## Searching crystals that contain oxygen for a target effective electron mass

The search is for a crystal among 8 crystals that contain oxygen whose effective electron mass is 0.231 mₑ, within 0.020 mₑ. Candidates are calculated one at a time with HISS+SOC in the unnamed plane-wave code. The structures entering these calculations are those obtained earlier by relaxation with HSE06.

From earlier calculations, the minimum direct gaps of the candidates are as follows.

| candidate | structure | minimum direct gap (eV) |
|---|---|---|
| Ba3Lu2O6 | I4/mmm | 4.510 |
| NbGaO4 | P2/c | 5.753 |
| ScZrTaO6 | P4_2nm | 5.868 |
| TaGaO4 | P2/c | 6.263 |
| CdSnO3 | R3c | 3.557 |
| BaTiO3 | Amm2 | 5.067 |
| Ca2PtO4 | Pbam | 4.193 |
| Bi2SeO6 | Ccce | 3.573 |

Previous results for crystals that contain oxygen show minimum direct gap and effective electron mass rising mostly together, those with a larger minimum direct gap having a larger effective electron mass. This guides the selection. The calculation for the first candidate, Ba3Lu2O6, yields 1.089 mₑ. The result is too high. The next candidate therefore has a smaller minimum direct gap: CdSnO3, at 3.557 eV, which gives 0.242 mₑ. The value matches 0.231 mₑ within the tolerance, so this is the crystal sought.